### Crystals that contain beryllium: screening for a given density

This page records a search among 11 crystals that contain beryllium for a density of 2.915 g/cm³ (tolerance 0.100 g/cm³). Calculations were done one by one with SevenNet-0+D3(BJ) in SevenNet 0.13.0.

The candidates, with their known mean atomic mass:

| candidate | mean atomic mass (u) |
|---|---|
| Zn3BeSe4 (R3m) | 65.1 |
| Zn3BeTe4 (P-43m) | 89.4 |
| BeBrCl (Ima2) | 41.5 |
| BeO (P4_2/mnm) | 12.5 |
| BeS (zinc blende) | 20.5 |
| Be2SiSnN4 (Ama2) | 27.6 |
| ZnBeTe2 (P-4m2) | 82.4 |
| ZnBe2Cd3Se6 (P1) | 74.5 |
| ZnBe2Cd3Te6 (P1) | 98.9 |
| ZnBe5O6 (Cm) | 17.2 |
| Zn2BeCdTe2Se2 (Cmm2) | 83.2 |

The choice follows a trend seen earlier among crystals that contain beryllium, where a higher mean atomic mass mostly goes with a higher density. For ZnBe2Cd3Se6, the first one I calculated, the density is 5.342 g/cm³. Above the target, so I went to a lower mean atomic mass. BeO (12.5 u) gives 2.937 g/cm³. This crystal is the match, and the search is finished after two runs.